Find one of 11 crystals of space group I-4m2 whose elastic constant C44 is 35.5 GPa, within 1.0 GPa. You compute the candidates one after another using PET-MAD-S 1.6 in UPET.

For each candidate we already know the mean nearest-neighbour distance from previous calculations, as the table shows.

```json
[
  {"candidate": "MgHg4Te3Se2", "mean nearest-neighbour distance (Å)": 2.74},
  {"candidate": "Ga2InSb2P", "mean nearest-neighbour distance (Å)": 2.57},
  {"candidate": "In5As4P", "mean nearest-neighbour distance (Å)": 2.62},
  {"candidate": "Cd5TeSe4", "mean nearest-neighbour distance (Å)": 2.68},
  {"candidate": "AlGa2Sb2N", "mean nearest-neighbour distance (Å)": 2.37},
  {"candidate": "Be2Cd3Se4S", "mean nearest-neighbour distance (Å)": 2.43},
  {"candidate": "MgZn4Te3Se2", "mean nearest-neighbour distance (Å)": 2.58},
  {"candidate": "MgCd4Te3Se2", "mean nearest-neighbour distance (Å)": 2.73},
  {"candidate": "Zn3Be2Se4S", "mean nearest-neighbour distance (Å)": 2.32},
  {"candidate": "Si2GeSnC2", "mean nearest-neighbour distance (Å)": 2.07},
  {"candidate": "AlCuPt2", "mean nearest-neighbour distance (Å)": 2.64}
]
```

Earlier results for crystals of space group I-4m2 show that a larger mean nearest-neighbour distance mostly goes with a lower elastic constant C44. We use this to choose the next candidate.

For Cd5TeSe4, the first candidate, you obtain 22.1 GPa. That is too low, so the next candidate has a smaller mean nearest-neighbour distance: MgZn4Te3Se2, with 2.58 Å. It gives 32.2 GPa. A straight line through the two latest results reaches the target at a mean nearest-neighbour distance of about 2.55 Å. The best match left is Ga2InSb2P (2.57 Å), and it yields 35.8 GPa. That matches the target of 35.5 GPa, and the search ends after three runs.